This entry records a search among 14 films with (010) faces that contain phosphorus for one with an electron affinity of 4.32 eV, within 0.04 eV. Candidates are calculated one after another with PBE, using CP2K. Structural relaxation was carried out separately, with PBEsol, before these values were calculated. Earlier calculations give the following band gap for the candidates:

```json
[
  {"candidate": "Al2In3SbP4(010)", "crystal structure": "Cm", "film": "4.1 Å", "band gap (eV)": 1.74},
  {"candidate": "Al4AsP3(010)", "crystal structure": "Cm", "film": "7.8 Å", "band gap (eV)": 1.32},
  {"candidate": "Al2GaAsP2(010)", "crystal structure": "Imm2", "film": "17.6 Å", "band gap (eV)": 0.96},
  {"candidate": "Sc5Al5In10P4N16(010)", "crystal structure": "–", "film": "8 Å, P at the surface", "band gap (eV)": 1.22},
  {"candidate": "AlGa3As2P2(010)", "crystal structure": "Cm", "film": "5.9 Å", "band gap (eV)": 0.31},
  {"candidate": "Al3Ga2P4N(010)", "crystal structure": "Cm", "film": "7.4 Å", "band gap (eV)": 1.50},
  {"candidate": "GaIn4As4P(010)", "crystal structure": "Imm2", "film": "6.3 Å", "band gap (eV)": 0.18},
  {"candidate": "Ga2AsP(010)", "crystal structure": "Cm", "film": "5.9 Å", "band gap (eV)": 0.95},
  {"candidate": "Al5As3P2(010)", "crystal structure": "Cm", "film": "4.0 Å", "band gap (eV)": 2.06},
  {"candidate": "GaIn3As2P2(010)", "crystal structure": "Cm", "film": "10.4 Å", "band gap (eV)": 0.95},
  {"candidate": "In6AsP5(010)", "crystal structure": "Cm", "film": "6.3 Å", "band gap (eV)": 0.51},
  {"candidate": "AlIn2SbP2(010)", "crystal structure": "Imm2", "film": "10.6 Å", "band gap (eV)": 0.39},
  {"candidate": "In3SbAsP(010)", "crystal structure": "Imm2", "film": "8.7 Å", "band gap (eV)": 0.71},
  {"candidate": "AlGa2AsP2(010)", "crystal structure": "Imm2", "film": "3.9 Å", "band gap (eV)": 1.90}
]
```

For films with (010) faces that contain phosphorus, previous results suggest that the electron affinity is mostly smaller when the band gap is larger, and the candidates are chosen with this in mind.

1. The search starts with Al2In3SbP4(010), which gives 3.92 eV.
2. Since this lies below the target, the next candidate is Sc5Al5In10P4N16(010), with a smaller band gap of 1.22 eV. It gives 4.40 eV.
3. The last two results, joined by a straight line, reach the target at a band gap of approximately 1.31 eV. The next candidate is therefore Al4AsP3(010) (1.32 eV), giving 4.34 eV.

This crystal is therefore the one that was looked for, and no further candidates need checking.